### Finding a target bulk modulus among crystals of space group Amm2

The task is to find, among 12 crystals of space group Amm2, a crystal with a bulk modulus of 192 GPa, within 9 GPa. Candidates are calculated one after another with PET-OMAD-S in UPET 0.3.1. Values of the mean nearest-neighbour distance from earlier calculations are available for all candidates and are listed below.

| candidate | mean nearest-neighbour distance (Å) |
|---|---|
| Ti2TaNbSi8 | 2.498 |
| TaNb2V3N6 | 2.093 |
| K5PS4Cl2 | 2.644 |
| LaHfPt2 | 2.833 |
| La2CdGe | 3.002 |
| Zr2TiMoSi8 | 2.522 |
| V2Si3Ge | 2.543 |
| RbNbS3 | 2.502 |
| Ti2NbCN2 | 2.120 |
| Al2In2SbP3 | 2.462 |
| Cs2HgGeCl6 | 2.762 |
| La2CdPb | 3.165 |

For crystals of space group Amm2, earlier results indicate that a larger mean nearest-neighbour distance mostly goes with a lower bulk modulus, and the choice of candidates is guided by this. The search opens with Al2In2SbP3. Its bulk modulus is 64 GPa. The result falls short of the target. The next candidate therefore has a smaller mean nearest-neighbour distance: TaNb2V3N6 (2.093 Å), which gives 309 GPa. From the last two results, a linear estimate places the target near a mean nearest-neighbour distance of 2.269 Å. Ti2NbCN2, with 2.120 Å, is the nearest candidate left and gives 256 GPa. The search is therefore concluded without a crystal that meets the target of 192 GPa. On the evidence collected and by the search rule, the mean nearest-neighbour distance of the wanted crystal should lie between 2.120 Å and 2.462 Å. No candidate that has not yet been computed lies in this range. Of the crystals examined, Ti2NbCN2 came closest, with 256 GPa.